We ask at which biaxial strain in the (001) plane the in-plane stress of BaS (rock salt) reaches 2.03 GPa, within 0.20 GPa, and answer this with PBEsol calculations in Quantum ESPRESSO. No settings other than -2, -1, +1 and +2 % were considered in the runs.

A first calculation at +1 % gives a value of 1.09 GPa. The current value is too low, and the physics offers a clear guide here: more stretching needs more tensile stress. Following this, the search turns to +2 %, where the value is 2.04 GPa.

The run at +2 % gives 2.04 GPa, which meets the target of 2.03 GPa. In total, two runs were needed. Interpolated between the runs, the setting for exactly 2.03 GPa is about +1.99 %.